We want the pressure that brings the mean nearest-neighbour distance of Si2Ge2Sn (R3m) to 2.448 Å, give or take 0.002 Å. Calculations with PBEsol, run in VASP, are used to find it. The set-up allows 0, 1, 2 and 4 GPa only, so any answer has to come from one of these.

At 2 GPa the calculation returns 2.425 Å. Because pressure usually brings the atoms closer together, and the current value is too low, 1 GPa is the setting to try next. It gives 2.436 Å. On a straight line through the last two results, the target would lie at about -0.1 GPa. The nearest setting to hand is 0 GPa. It gives 2.447 Å. This meets the target of 2.448 Å to within the tolerance, and the search ends.

Table of runs below, listed in the order they were carried out.

```
pressure (GPa),mean nearest-neighbour distance (Å)
2,2.425
1,2.436
0,2.447
```